At what strain along [0001] under uniaxial stress does the uniaxial stress of MnGeO3 (R-3) reach 3.41 GPa, within 0.40 GPa? We answer this with rigid-ion Morse calculations in LAMMPS. Calculations can only be run at the following settings: -2, -1, +1 and +2 %.

Starting at +2 %, we obtain 4.56 GPa.

The value so far is too high. Since more stretching needs more tensile stress, the next run uses -1 %, which gives -2.36 GPa.

Since -1 % and +2 % bracket the target, the next run is at +1 %, which gives 2.31 GPa.

The target of 3.41 GPa is bracketed by +1 % and +2 %, which sit next to each other among the settings. Neither result is within the tolerance. +1 % is the nearer, at 2.31 GPa, and a straight line between the two reaches the target at about +1.5 %.